At what strain along [001] under uniaxial stress does the transverse strain of MgCdTe2 (P-4m2) reach 1.0 %, to within 0.1 %? This is answered with a series of SevenNet-l3i5 calculations in SevenNet 0.13.0. No intermediate settings are available, as runs are limited to -2.4, -1.2, +1.2 and +2.4 %.

We start at -1.2 %, which gives 0.5 %.

At this point the result is too low. It is known that a crystal that is stretched in one direction usually shrinks across it, so the search moves to -2.4 %, obtaining 1.0 %.

This meets the target of 1.0 % within the tolerance, which concludes the search.